**Minimum direct gap of Cs3RbCl4 (Cmmm) as a function of biaxial strain in the (001) plane**

Target: minimum direct gap of Cs3RbCl4 (Cmmm) equal to 5.250 eV (tolerance 0.010 eV). Varied: biaxial strain in the (001) plane. Method: RPBE, SIESTA. The calculations use structures previously relaxed with PBE. No runs are provided outside the set -1, 0, +1 and +2 %.

The search starts at -1 %, which gives 5.305 eV. After the first run, at a boundary setting, the value exceeded the target. The search continues on the one remaining side with +1 %, which yields 5.155 eV.

A straight line through the last two runs reaches the target at about -0.3 %. The nearest available setting is 0 %, which gives 5.249 eV. This value meets the target within the tolerance, and the search is finished after three runs.